# Search for a target maximum zone-centre phonon frequency without LO shift among crystals with the antifluorite structure

The search looks among 13 crystals with the antifluorite structure for one with a maximum zone-centre phonon frequency without LO shift of 199.60 cm⁻¹, within 10.00 cm⁻¹. Candidates are calculated one by one with PET-MAD-S 1.6 in UPET.

Earlier calculations give the volume per atom for every candidate, as listed below.

<table>
<tr><th>candidate</th><th>volume per atom (Å³)</th></tr>
<tr><td>Li2Se</td><td>17.864</td></tr>
<tr><td>Ag2Pb</td><td>24.923</td></tr>
<tr><td>Mg2Si</td><td>21.137</td></tr>
<tr><td>Li2Te</td><td>22.837</td></tr>
<tr><td>Zn2Si</td><td>16.875</td></tr>
<tr><td>Mg2Sb</td><td>26.757</td></tr>
<tr><td>Ga2Pt</td><td>17.539</td></tr>
<tr><td>Rb2S</td><td>38.879</td></tr>
<tr><td>Li2O</td><td>7.966</td></tr>
<tr><td>Mg2Pd</td><td>20.708</td></tr>
<tr><td>Rb2Se</td><td>43.241</td></tr>
<tr><td>Hf2Pd</td><td>21.836</td></tr>
<tr><td>Li2S</td><td>15.346</td></tr>
</table>

For crystals with the antifluorite structure, earlier results link the volume per atom to the maximum zone-centre phonon frequency without LO shift: where the volume per atom is larger, the maximum zone-centre phonon frequency without LO shift is mostly lower. The choice of candidates follows this.

The search starts with Rb2S, which gives 146.54 cm⁻¹. Since the value is below the target, Mg2Sb is chosen for its smaller volume per atom of 26.757 Å³. Its result is 199.80 cm⁻¹. This crystal meets the target of 199.60 cm⁻¹, so the search stops here.